The question here is at which biaxial strain in the (100) plane the in-plane stress of In2CuAgSe2S2 (P-4) comes within 0.070 GPa of −0.361 GPa. I answered it with PET-MAD-S 1.6 calculations in UPET. Calculations are possible at -1.6, -0.8, +0.8 and +1.6 % only, and at no other setting.

A first calculation at −1.6 % gives −0.725 GPa. The current value is too low. From physics, more stretching needs more tensile stress. The next setting is therefore +0.8 %, and there the value is 0.400 GPa. A straight line through the two latest runs points to about −0.82 %. The nearest available setting is −0.8 %, where I obtained −0.333 GPa. I accepted this value, since it lies within the tolerance, and made no further runs.